This memo describes a search for the thickness of a film with (10-10) faces at which IrSn (NiAs type) has a mean nearest-neighbour distance of 2.6874 Å, within 0.0010 Å. Each run is a calculation with PET-OMat-S in UPET. Runs are possible at 3.5, 6.9, 10.4 and 13.8 Å and at no other setting.

At 3.5 Å, the first calculation gives 2.6301 Å. The starting setting sat at the edge of what is available, and the value it produced is too low. That leaves only settings on one side. Running 10.4 Å next gives 2.6848 Å. The result moved toward the target but did not reach it. Continuing in the same direction, the run at 13.8 Å gives 2.6873 Å. With this result inside the tolerance, the search for 2.6874 Å is complete after three runs.